### Ba2TiSnO6 (P4/mmm): adjusting the pressure to set the volume per atom

The question is at which pressure the volume per atom of Ba2TiSnO6 (P4/mmm) reaches 12.4 Å³, within 0.1 Å³. I answered it with rigid-ion Morse calculations in LAMMPS. The set of possible settings is fixed: 0, 4, 8 and 16 GPa.

At 0 GPa, the first calculation gives 13.4 Å³. So far the value is too high. The next setting follows from the fact that pressure lowers the volume per atom, which points to 8 GPa. Its result is 12.8 Å³. A straight line through the last two runs reaches the target at about 13.3 GPa. The nearest available setting is 16 GPa, which gives 12.4 Å³. With this result inside the tolerance, the search is complete after three runs.